Using MACE 0.3.16 with MACE-MPA-0, we screen 10 crystals that contain calcium one by one for an elastic constant C33 of 59.34 GPa within 9.00 GPa.

Each candidate's mean nearest-neighbour distance, taken from earlier calculations, is listed in the table.

| candidate | structure | mean nearest-neighbour distance (Å) |
|---|---|---|
| K2Ca2SbAs | P4mm | 3.164 |
| BaCaTa2O6 | P4/mmm | 2.191 |
| CaZrSO2 | P4/mmm | 2.341 |
| CaHfO2 | R3m | 2.117 |
| CaLu2ZrCu4 | R-3m | 2.821 |
| CaCdHg6S8 | P-42m | 2.602 |
| CsCaI2Cl | P4/mmm | 3.173 |
| Ca2SnPbO6 | P4/mmm | 2.226 |
| Ca2AlAgTe4 | I-42m | 2.802 |
| CaSnO2 | R3m | 2.204 |

Earlier results for crystals that contain calcium show that a larger mean nearest-neighbour distance mostly goes with a lower elastic constant C33, which guides the choice.

We start with CaHfO2, whose elastic constant C33 comes out as 82.97 GPa.

Too high. A larger mean nearest-neighbour distance is needed, so CaSnO2 (mean nearest-neighbour distance 2.204 Å) is calculated, giving 105.67 GPa.

The step to CaSnO2 went the wrong way, showing that the mean nearest-neighbour distance is not all that counts. We continue. Since the value lies above the target, we turn to CaZrSO2, whose mean nearest-neighbour distance is larger at 2.341 Å. It gives 62.66 GPa.

With this result, the crystal matching 59.34 GPa is found.